# Using the pressure to bring the lattice parameter c of VSi2B (R3m) to a wanted value

Suppose we need VSi2B (R3m) with a lattice parameter c of 18.82 Å, within 0.01 Å. Which pressure achieves this? Calculations with PBEsol in GPAW 26.7.0 will tell. Calculations are available only at the following settings: 0, 2, 4 and 8 GPa.

At 0 GPa, the first result is 19.03 Å.

So far the result is too high. We know that pressure usually shortens the lattice parameters. Following that, the next run uses 2 GPa and yields 18.97 Å.

From a linear estimate based on the last two results, the target lies near 7.0 GPa. At 8 GPa, the closest setting, the result is 18.82 Å.

We have reached the target of 18.82 Å within the tolerance, so we stop.

Gathered in one place, the runs of this exercise are listed below in the sequence in which they were made.

```
pressure (GPa)  c (Å)
0               19.03
2               18.97
8               18.82
```